We want to find, among 13 films with (11-20) faces that contain phosphorus, one whose ionisation energy is 5.86 eV to within 0.04 eV. Each candidate is calculated in turn with LDA in CP2K. These calculations start from structures previously relaxed with PBE.

The table below lists the band gap of each candidate, taken from earlier calculations.

```
candidate,crystal structure,film,band gap (eV)
Al5SbAs3P(11-20),R3m,4.1 Å,1.9
Al3SbAsP(11-20),P3m1,4.1 Å,1.9
Ga5As2P3(11-20),R3m,7.9 Å,1.1
Ga5As4P(11-20),R3m,8.1 Å,1.0
Ga5As3P2(11-20),R3m,6.0 Å,0.4
GaAlP2(11-20),P3m1,7.8 Å,1.7
AlGa2P3(11-20),P3m1,7.8 Å,1.2
AlP(11-20),wurtzite,7.8 Å,1.9
K2Pb2SbP(11-20),P3m1,8.9 Å,0.4
Al2Ga2PN3(11-20),P3m1,8.3 Å,0.7
Al2Ga2AsP3(11-20),R3m,5.9 Å,0.4
Al3InP4(11-20),P3m1,9.9 Å,1.6
Al2AsP(11-20),R3m,9.9 Å,0.9
```

Earlier results for films with (11-20) faces that contain phosphorus show that those with a larger band gap mostly have a higher ionisation energy. This guides the choice of the next candidate.

We begin with AlP(11-20), which gives 6.02 eV. Being above the target, this points to a smaller band gap, so we try GaAlP2(11-20) at 1.7 eV. It yields 5.85 eV. This crystal is the one we were looking for, found after two runs.